The minimum direct gap of Si7Ge8Sn (P-4m2) as a function of pressure

The question here: at what pressure does the minimum direct gap of Si7Ge8Sn (P-4m2) reach 0.78 eV, within 0.01 eV? We answer it with LAK calculations in VASP. Keep in mind that the runs are limited to 0, 2, 4 and 6 GPa.

Starting at 2 GPa, we obtain 0.81 eV. That is too high, and one run cannot tell us which way to go, so we try 0 GPa next. It gives 0.84 eV. Drawing a straight line through the last two results, we expect the target at about 4.0 GPa. At 4 GPa, the nearest setting we can use, the result is 0.78 eV. That is within the tolerance, so the search ends here after three runs.